Search among crystals of space group I-4m2 for a specified band gap

Target: a band gap of 4.0 eV, within 0.2 eV, among 10 crystals of space group I-4m2. Each candidate is calculated in turn with MS2 in GPAW. All geometries come from an earlier relaxation with PBE. Already available for all candidates is the mean atomic mass, shown below.

| candidate | mean atomic mass (u) |
|---|---|
| SnBi2Te4 | 150 |
| HfTiO4 | 48 |
| CsRb2KI2Br2 | 95 |
| AlGa2SbAs2 | 73 |
| GeBiSbS4 | 76 |
| ZrHfTiSiO8 | 39 |
| Cd2HgTe2Se | 127 |
| GeBiSbSe4 | 103 |
| Be2HgTe2Se | 92 |
| GeBiSbTe4 | 131 |

As earlier results for crystals of space group I-4m2 show, a higher mean atomic mass usually means a smaller band gap. Candidates are chosen with this in mind. First up is Cd2HgTe2Se, at 0.2 eV. Too low. Moving to a lower mean atomic mass, the next candidate is HfTiO4 (48 u), which gives 2.6 eV. Next, ZrHfTiSiO8, picked for its lower mean atomic mass of 39 u because the last value was too low. It returns 4.1 eV. Target of 4.0 eV met. This crystal is the one the search was after.